Matching a target minimum direct gap within crystals that contain tellurium

This section searches 12 crystals that contain tellurium for a minimum direct gap of 0.6 eV, with a tolerance of 0.1 eV. The minimum direct gap is calculated for each candidate in turn, with LAK in VASP 6.6.1. All structures used here had previously been relaxed with r2SCAN.

Below, each candidate is listed with its mean atomic mass, which is known beforehand.

```
candidate           mean atomic mass (u)
Na5AgTe3 (P-62m)                   67.29
CuSbTeSe (R3m)                     97.97
ZnTe (P6_3mc)                      96.49
ZnTe (wurtzite)                    96.49
In4GeP2Te (I-42m)                  90.18
Zn4HgTe5 (I-4)                    110.01
NaBiTe2 (I4_1/amd)                121.79
Cd4Te3Se (P-4m2)                  113.93
Cd6TeS5 (C2)                       80.20
NaTeHO4 (P2_1/c)                   30.80
In2HgTe4 (I-4)                    134.38
YAgTe2 (P-42_1m)                  112.99
```

The choice is guided by a trend seen in earlier results for crystals that contain tellurium: those with a higher mean atomic mass mostly show a smaller minimum direct gap.

The calculation for CuSbTeSe, the first candidate, gives 0.4 eV.

The value falls short of the target. Next is In4GeP2Te, which has a lower mean atomic mass (90.18 u), and it gives 0.7 eV.

That matches the target of 0.6 eV, and the search stops with this crystal.